The biaxial strain in the (0001) plane is sought at which the density of Ge3Sn (P-6m2) comes to 5.28 g/cm³ (tolerance 0.02 g/cm³). Method: PBEsol in GPAW. The search is restricted to the settings -2, -1, 0, +1 and +2 %.

The run at 0 % comes out at 5.44 g/cm³.

The current value is too high. As stretching a crystal usually lowers its density, +1 % is the setting to try next. It gives 5.35 g/cm³.

The last two runs, joined by a straight line, point to about +1.8 %. At +2 %, the closest available, the result is 5.27 g/cm³.

The target of 5.28 g/cm³ is met within the tolerance, and the search stops here.